## Screening crystals that contain cadmium for longitudinal speed of sound

Among 13 crystals that contain cadmium, one with a longitudinal speed of sound of 4.60 km/s within 0.10 km/s is sought. Candidates are calculated one after another using CHGNet 0.3.0 in the chgnet package. The following table gives the known mean atomic mass of every candidate.

\begin{tabular}{lrr}
\hline
candidate & structure & mean atomic mass (u) \\
\hline
CdAl2O4 & spinel & 32.91 \\
CaCdCo4O8 & F-43m & 36.87 \\
ZnCdNi4O8 & I-4m2 & 38.61 \\
CdO & wurtzite & 64.20 \\
MgCd2HgO4 & R3m & 64.21 \\
CdS & zinc blende & 72.23 \\
CdAg & WC type & 110.14 \\
CdNiO2 & R-3m & 50.78 \\
ZnCd5O6 & P31m & 60.29 \\
ZnCd3Te4 & P-43m & 114.13 \\
Mg3Cd & Cu3Au type & 46.33 \\
Mg3CdO4 & Pm & 31.17 \\
MgCdW2O8 & P2 & 52.70 \\
\hline
\end{tabular}

Earlier results for crystals that contain cadmium show that those with a higher mean atomic mass mostly have a lower longitudinal speed of sound. This trend guides the choice of candidates.

Calculated first, CdO has a longitudinal speed of sound of 4.28 km/s. As the result falls short of the target, the next candidate has a lower mean atomic mass. This is ZnCd5O6, at 60.29 u, which gives 4.33 km/s. Since the result is too low, MgCdW2O8 is chosen next for its lower mean atomic mass (52.70 u). Its calculation yields 4.58 km/s. With its result inside the tolerance, this crystal is the one sought, and no further candidates are examined.